A value of the biaxial strain in the (0001) plane is looked for at which the strain normal to the plane of MgSc2C2 (P-6m2) lies within 0.03 % of −0.13 %. The calculations are done in GPAW 26.7.0 with PBE. Runs are restricted to a fixed set of settings, namely -1, -0.5, +0.5 and +1 %.

At −1 %, the first run gives 0.26 %. The result obtained so far is too high. This can be corrected by using the fact that a crystal that is stretched in a plane usually gets thinner across it. On that basis −0.5 % is chosen, giving 0.13 %. From the last two runs, a straight line gives about +0.50 % for the target. The closest available setting, +0.5 %, is chosen, and −0.12 % is found. This is within the tolerance, so the search is complete.

The table below summarises the runs described above, listed in the order in which they were performed.

```
strain (%)  normal strain (%)
−1                       0.26
−0.5                     0.13
0.5                     −0.12
```